We look for a crystal with a Debye temperature of 270.8 K, within 10.0 K. There are 12 crystals of space group I-4 to choose from. Each candidate is calculated on its own, with PBEsol in the unnamed plane-wave code.

The table below shows the mean nearest-neighbour distance for each candidate. These values come from earlier calculations.

| candidate | mean nearest-neighbour distance (Å) |
|---|---|
| Zn4SiGeO8 | 1.776 |
| MgZnCd2Se4 | 2.509 |
| LiCdAgSiS4 | 2.266 |
| GaAgSiSe4 | 2.356 |
| Ga2CdSe4 | 2.452 |
| CsSb4F13 | 2.058 |
| SrCaAu4O8 | 2.072 |
| GaCuSiSe4 | 2.331 |
| InCu2BSe4 | 2.227 |
| GaCuHg2Te4 | 2.623 |
| GaAuSiSe4 | 2.359 |
| LuYV2O8 | 1.822 |

We use a trend from earlier results. In crystals of space group I-4, a larger mean nearest-neighbour distance usually comes with a lower Debye temperature. First we calculate Zn4SiGeO8. Its Debye temperature is 423.7 K. This is too high. So we pick a crystal with a larger mean nearest-neighbour distance: LiCdAgSiS4, with 2.266 Å. It gives 270.8 K. This is the crystal we were looking for.